This record addresses the following question: which of 11 crystals of space group Imm2 that contain oxygen has an effective electron mass of 0.75 mₑ, within 0.03 mₑ? The effective electron mass is calculated for one candidate at a time with PBE in GPAW.

For reference, the minimum direct gaps of the candidates, taken from earlier calculations, are as follows.

| candidate | minimum direct gap (eV) |
|---|---|
| Zr2HfGeO8 | 2.1 |
| CaHfAl2O6 | 4.2 |
| Na2Sb2SeO3 | 1.3 |
| ZrTi2GeO8 | 1.5 |
| Na2In2SeO3 | 0.5 |
| BaHfAl2O6 | 3.8 |
| SnSiO4 | 2.7 |
| ZrTi2SnO8 | 1.8 |
| SrHfAl2O6 | 4.0 |
| ZrHfTi2O8 | 2.5 |
| BaCaHf2O6 | 4.1 |

Among crystals of space group Imm2 that contain oxygen, a larger minimum direct gap has mostly gone with a larger effective electron mass in earlier results, and the search uses this as a guide.

Na2In2SeO3 is taken first. Its effective electron mass comes out as 0.10 mₑ.

Too low, so the search moves to a larger minimum direct gap. ZrHfTi2O8, with 2.5 eV, gives 1.28 mₑ.

A linear estimate from the last two results places the target near a minimum direct gap of 1.6 eV. The closest remaining candidate is ZrTi2GeO8, at 1.5 eV, which yields 0.90 mₑ.

The straight line through the two most recent results reaches the target at a minimum direct gap of about 1.1 eV. Na2Sb2SeO3, whose minimum direct gap of 1.3 eV is nearest, yields 0.77 mₑ.

With this result the target of 0.75 mₑ is met within the tolerance, and this crystal is therefore the answer.